## A search among crystals of space group Fm-3m that contain chlorine for a chosen effective electron mass

I searched 10 crystals of space group Fm-3m that contain chlorine for an effective electron mass of 0.52 mₑ, allowing 0.01 mₑ. The calculations were made with r2SCAN in GPAW, one candidate after another. As a starting point, here are the band gaps of the candidates from earlier calculations.

```
candidate   band gap (eV)
Cs2AgBiCl6            2.2
Cs2AgSbCl6            1.6
K2SnCl6               3.0
Cs2SnCl6              3.2
LiTlCl3               1.1
Tl2AgBiCl6            2.0
Rb2SnCl6              3.1
Li8I7Cl               4.4
Ag2PtCl6              1.6
K3SbCl6               3.7
```

To choose the next candidate, I relied on earlier results for crystals of space group Fm-3m that contain chlorine: those with a larger band gap mostly show a larger effective electron mass.

1. The first calculation, for Tl2AgBiCl6, gave 0.39 mₑ.
2. To bring the value up, the next crystal needed a larger band gap. I took Rb2SnCl6, with 3.1 eV, and the result was 0.52 mₑ.

That result identifies the crystal I was looking for, and no further candidates were examined.